## Workflow record: band gap of MgZnCd4Se6 (Pm) controlled by share of Se replaced by S

The question was which share of Se replaced by S gave MgZnCd4Se6 (Pm) a band gap of 0.74 eV, within 0.01 eV. It was answered with calculations using LDA in GPAW 26.7.0. The workflow allowed runs at 0, 16.7, 50, 83.3 and 100 % and at no other settings.

Starting at 100 %, the calculated value was 1.32 eV.
A value that was too high came from the first run, which had used the setting at the end of the range. The search therefore continued with 83.3 % on the only side left, and this run gave 1.22 eV.
A straight line through the last two runs reached the target at about 3 %. The nearest setting available was 0 %, which gave 0.74 eV.
This met the tolerance, and no further runs were needed. In total, three runs were made.